Which of 13 crystals of four elements has an effective hole mass of 2.022 mₑ, within 0.060 mₑ? To find out, I calculated the effective hole mass of the candidates one at a time with RPBE in SIESTA. The crystal structures had been relaxed beforehand with r2SCAN. Earlier calculations provide the band gap for all of the candidates, which I list here.

```
candidate	structure	band gap (eV)
LaY2AlO6	Cmc2_1	4.620
LaYSc2O6	P-3m1	3.316
La2YAlO6	P2_1	4.301
Al2B4P5N	C222	0.457
HfTiPb2O6	I4mm	2.292
LaTiNO2	Pmma	0.827
MgZn4CdO6	Cm	0.974
LaHfNO2	Pmma	1.416
SrMg2AsP	P4mm	1.698
Al2B4PN5	C222	2.168
Zn2Cd3HgS6	Cm	1.296
SiGe2SnO8	C2/c	1.827
SrZn2AsP	P4mm	0.394
```

To choose the next candidate, I relied on earlier results for crystals of four elements: those with a larger band gap mostly show a larger effective hole mass.

The first candidate was LaTiNO2, for which the effective hole mass came out as 0.463 mₑ. The result being too low, the next candidate was La2YAlO6, which has a larger band gap (4.301 eV). It gave 1.855 mₑ. As the value was too low, I moved to LaY2AlO6, whose band gap of 4.620 eV is larger. It gave 2.041 mₑ. This crystal is therefore the one sought, found after three runs.